The maximum gap near the Fermi level of CaCd2C3N6 (C2/m) should come to 2.17 eV, within 0.04 eV. The share of N replaced by O that achieves this is sought with optB88-vdW in VASP. These calculations used structures already relaxed with r2SCAN. Runs are possible only at 0, 5.56, 8.33 and 16.67 %.

Starting at 5.56 % yields 2.28 eV. Above target. A second run at 8.33 % is needed to see the direction, and it gives 2.16 eV. That is within the tolerance of the target, so the search ends.